At which pressure does the lattice parameter a of PdPtGe2 (Pmn2_1) come to 3.662 Å within 0.003 Å? This was determined from a series of PBE calculations performed with Quantum ESPRESSO 7.5. Runs are available at 0, 2.5, 5 and 7.5 GPa and at no other settings.

We began at 7.5 GPa, which yields 3.621 Å. The current value is too low. As pressure usually shortens the lattice parameters, the appropriate next setting is 5 GPa, and this yields 3.641 Å. The last two values, joined by a straight line, point to about 2.4 GPa. Since 2.5 GPa is the closest available setting, it was used next and gives 3.664 Å. With 3.664 Å at 2.5 GPa, the target of 3.662 Å is reached. The search took three runs.